The aim is to find the pressure that brings the lattice parameter a of NaBr (rock salt) to 5.8571 Å, within a tolerance of 0.0200 Å. The calculations are carried out with PBEsol in Quantum ESPRESSO 7.5. The accessible settings are limited to 0, 1.5, 3 and 4.5 GPa, and the answer is therefore confined to these values.

At 0 GPa, the result was 5.9226 Å. The present result is too high, and because pressure usually shortens the lattice parameters, the appropriate side of the range is clear. The next run, at 1.5 GPa, returned 5.8053 Å. The target of 5.8571 Å is bracketed by the results for 0 GPa and 1.5 GPa, which are neighbours among the available settings. Both miss the tolerance, so no setting is accepted. The result for 1.5 GPa is the closest, at 5.8053 Å. By linear interpolation the target would be reached at about 0.8 GPa.